We want to find the strain along [001] under uniaxial stress at which BaCaCl2F2 (P4mm) has a transverse strain of -0.6 %, within 0.1 %. The runs are done with LDA, using Quantum ESPRESSO. The calculations are limited to a fixed set of settings, namely -1.6, -0.8, +0.8 and +1.6 %, and no values in between are available.

The first run, at -0.8 %, gives 0.3 %.

The value so far is too high. Since a crystal that is stretched in one direction usually shrinks across it, the next setting should lie on the side this indicates, and so we take +1.6 %, which gives -0.6 %.

That lies within the tolerance of the target, so the search ends here.